Screening films with (11-20) faces by surface energy

The aim is to find, among 13 films with (11-20) faces, one with a surface energy of 1.56 J/m² to within 0.05 J/m². Each candidate was calculated in turn with PBEsol in VASP.

Earlier calculations give the mean nearest-neighbour distance of each candidate:

```
candidate	crystal structure	film	mean nearest-neighbour distance (Å)
GaInAsP(11-20)	R3m	4.1 Å	2.3847
InSb(11-20)	wurtzite	9.2 Å	2.8028
MgO(11-20)	wurtzite	16.5 Å	1.9532
CaLiAlF6(11-20)	P312	10.0 Å	1.8371
Al2GaInP4(11-20)	P3m1	5.9 Å	2.3557
NaBiSeS(11-20)	R3m	4.1 Å	2.6025
LiCdO2(11-20)	R-3m	6.4 Å	2.0014
GaN(11-20)	R-3m	9.4 Å	1.6907
ZnSiN2(11-20)	R3m	4.6 Å	1.7437
AlGa4P5(11-20)	R3m	5.8 Å	2.3360
YTlS2(11-20)	R-3m	7.9 Å	2.7089
AlGaHgO4(11-20)	R3m	4.7 Å	1.8317
Co2Cu(11-20)	CdI2 type	4.9 Å	2.3490
```

Among earlier results for films with (11-20) faces, those with a larger mean nearest-neighbour distance mostly have a lower surface energy, which guides the choice here.

First up is YTlS2(11-20): its surface energy comes out at 0.69 J/m².

The result is below the target, so we moved to AlGa4P5(11-20), whose mean nearest-neighbour distance is smaller at 2.3360 Å. It gives 0.96 J/m².

That is too low, so next is a crystal with a smaller mean nearest-neighbour distance: LiCdO2(11-20), at 2.0014 Å. It gives 0.99 J/m².

The value is too low, so the next candidate, GaN(11-20), has a smaller mean nearest-neighbour distance (1.6907 Å). It yields 1.69 J/m².

A linear estimate from the last two points suggests a mean nearest-neighbour distance near 1.7484 Å. The closest remaining candidate is ZnSiN2(11-20), at 1.7437 Å, giving 1.54 J/m².

That identifies the crystal sought, and no further candidates are needed.